Goal: find the pressure at which the lattice parameter c of Ga4AsP3 (Amm2) reaches 10.9241 Å, within 0.0200 Å. Calculations with PBE in the unnamed code. We can compute at 0, 1.5, 3 and 6 GPa, and at no setting in between.

Run 1: 0 GPa, result 11.1217 Å.

As pressure usually shortens the lattice parameters, a value that is too high calls for a step toward 3 GPa. That run gives 10.9816 Å.

Still short of the target. Further on, at 6 GPa: 10.8627 Å.

The search ends without a match. The target of 10.9241 Å falls between the results for 3 GPa and 6 GPa, two neighbouring settings, and both miss the tolerance. 3 GPa comes closest, with 10.9816 Å. Linear interpolation puts the target near 4.5 GPa.

All runs described above are listed below in the order they were made.

| pressure (GPa) | c (Å) |
|---|---|
| 0 | 11.1217 |
| 3 | 10.9816 |
| 6 | 10.8627 |